Selecting from crystals of space group C2/c by band gap

The target is a band gap of 3.38 eV, within 0.20 eV. The candidates are 11 crystals of space group C2/c. Each run uses mBJ in VASP on one candidate. Atomic positions and cells were relaxed beforehand with PBE. The table below lists the known mean atomic mass of each candidate.

```
candidate	mean atomic mass (u)
NaLiC2	13.49
Nb2O5	37.97
Si2Ge	42.93
NaLiGe2	43.80
SiO2	20.03
NaLiSi2	21.52
K2GeO3	33.14
NaBiO2	65.99
Si2SnO6	30.10
Si2GeO6	24.98
SbPO5	33.25
```

For crystals of space group C2/c, earlier results link mean atomic mass and band gap. A higher value of one mostly comes with a lower value of the other. The choice of candidates follows this. SbPO5 is calculated first. It gives 4.07 eV. This is above the target. The next crystal is Nb2O5, whose mean atomic mass of 37.97 u is higher. It gives 3.29 eV. This value is close enough to the target. No further crystal is checked.